A crystal with a chosen volume per atom among crystals that contain phosphorus

To find, among 9 crystals that contain phosphorus, the one with a volume per atom of 16.573 Å³, within 0.500 Å³, I calculated the candidates one by one using AM05 in SIESTA. I started from the known mean atomic mass of each candidate, listed in the table below.

\begin{tabular}{lrr}
\hline
candidate & structure & mean atomic mass (u) \\
\hline
AlP & wurtzite & 28.98 \\
B4PN3 & P-43m & 14.53 \\
LiLaCu2P2 & P-3m1 & 55.81 \\
ScP2S4I & P4/mmm & 45.26 \\
AlIn2P3 & Imm2 & 58.26 \\
AlInSbP & Pmm2 & 73.63 \\
RbPH2O4 & P2\_1/m & 22.81 \\
Ga4InAs2P3 & R3m & 63.65 \\
In5AsP4 & R3m & 77.29 \\
\hline
\end{tabular}

For crystals that contain phosphorus, earlier results show the mean atomic mass and volume per atom mostly rise together: where the mean atomic mass is higher, the volume per atom is mostly larger as well. That guided the choice. My first choice was In5AsP4, and its volume per atom turned out to be 26.547 Å³. Since the result was above the target, I moved to ScP2S4I, with a lower mean atomic mass of 45.26 u, and got 24.135 Å³. To bring the value down, the next candidate needed a lower mean atomic mass, so I took RbPH2O4 (22.81 u), which gave 13.336 Å³. The last two results, joined by a straight line, point to a mean atomic mass of about 29.54 u. Among the remaining crystals AlP is closest, with 28.98 u, and it gave 20.765 Å³. The short answer is that we did not find it. Everything we have computed points to a mean atomic mass between 22.81 u and 28.98 u, and the rule guiding the search says the same, yet no remaining candidate sits in that interval. Across all four runs, the result that came closest was that of RbPH2O4, with 13.336 Å³.